We wanted to find the biaxial strain in the (0001) plane at which CuAuSn2 (P-6m2) had a strain normal to the plane of -1.07 %, give or take 0.10 %. For that we ran PBE in VASP 6.6.1. Only the settings -1.6, -0.8, +0.8 and +1.6 % are admissible for the calculations.

Our first try was at +0.8 %, which came out at -0.57 %.

Since a crystal that is stretched in a plane usually gets thinner across it, and our value was too high, we went to +1.6 % next. It came out at -1.08 %.

So we had hit the target within the tolerance and stopped.